**Finding a crystal with a set defect formation energy among point defects in crystals that contain caesium**

Target: a defect formation energy of 1.44 eV, with a tolerance of 0.20 eV. Candidates: 12 point defects in crystals that contain caesium. Each is calculated in turn with PET-OMat-S+D3(BJ) in UPET.

For each candidate, the maximum shift of a host atom from earlier calculations is listed here.

```
candidate      crystal structure                                                                defect  max. shift of a host atom (Å)
Cs4CdHgTe2                  R-3m  Te vacancy, −2% biaxial strain in the (0001) plane, cell of 31 atoms                          0.350
CsGeIBr2                    Amm2                                           I vacancy, cell of 29 atoms                          0.360
CsAuCl3                   I4/mmm                                     Cl interstitial, cell of 31 atoms                          2.466
Cs2NaYF6                   Fm-3m                                          Cs vacancy, cell of 29 atoms                          0.076
Cs2ScAgCl6                 Fm-3m                                   Ag-on-Cs antisite, cell of 30 atoms                          0.821
CsGaS2                      C2/c                                          Ga vacancy, cell of 31 atoms                          0.987
Cs3Rb3IBr2Cl3               Cmm2                                     Rb interstitial, cell of 37 atoms                          1.406
CsCaH3          cubic perovskite                                          Ca vacancy, cell of 39 atoms                          0.078
CsSrCl3                     Cmcm                                          Sr vacancy, cell of 29 atoms                          0.907
CsCdF3          cubic perovskite                                          Cs vacancy, cell of 39 atoms                          0.098
Cs2PdI6                    Fm-3m                                          Cs vacancy, cell of 35 atoms                          0.022
Cs3RbI2Br2                  R-3m                                          Br vacancy, cell of 31 atoms                          0.150
```

We choose candidates with one rule in mind: in earlier results for point defects in crystals that contain caesium, those with a larger maximum shift of a host atom mostly had a lower defect formation energy.

For the Cs vacancy in Cs2PdI6, the first crystal calculated, the defect formation energy is 4.30 eV. That result is too high, so a crystal with a larger maximum shift of a host atom comes next: the Sr vacancy in CsSrCl3, whose maximum shift of a host atom is 0.907 Å. It gives 9.38 eV. With the Sr vacancy in CsSrCl3, the value moved the wrong way despite the guide, which shows that the maximum shift of a host atom does not decide everything. We carry on. Since the result is too high, the Cl interstitial in CsAuCl3 is chosen next for its larger maximum shift of a host atom of 2.466 Å. The result is -0.02 eV. The result is below the target, which points to a crystal with a smaller maximum shift of a host atom. For the Rb interstitial in Cs3Rb3IBr2Cl3, with a maximum shift of a host atom of 1.406 Å, the value obtained is 1.36 eV. The value is within the tolerance, so the search ends with this crystal after four runs.